## Finding the share of Co replaced by Pt that gives Co5Ru2Si2Ge2 (P3m1) the wanted lattice parameter c

Question: which share of Co replaced by Pt brings the lattice parameter c of Co5Ru2Si2Ge2 (P3m1) to 11.7634 Å, within 0.0800 Å? We use PBEsol calculations in VASP to find out. Pick the setting from this list: 0, 20, 60, 80 and 100 %. Other values cannot be run.

We start at 60 %. The result is 10.9712 Å. Too low. With only one run, the direction is unknown. So we try 20 % next and get 10.4534 Å. That was the wrong direction. The next run is at 80 %, on the other side. It gives 11.4374 Å. We draw a straight line through the last two results. It meets the target at about 100 %. We run at 100 %, the closest setting we have, and get 11.8138 Å. This is within the tolerance, so the search ends.